The task is to find the biaxial strain in the (001) plane at which LiCl (rock salt) has a band gap of 6.446 eV, within 0.010 eV. The runs use WC in Elk. Structures: relaxed first with PBEsol, a separate method. The set of possible settings is fixed. It consists of -2, -1, 0, +1 and +2 %.

Start at 0 %. Result: 6.344 eV. A second run is needed to find the direction, since the value is too low. At −1 % it gives 6.396 eV. Draw a straight line through the last two results. It meets the target at roughly −2.0 %. Next run: −2 %, giving 6.449 eV. This meets the target: −2 %, with 6.449 eV. It took three runs.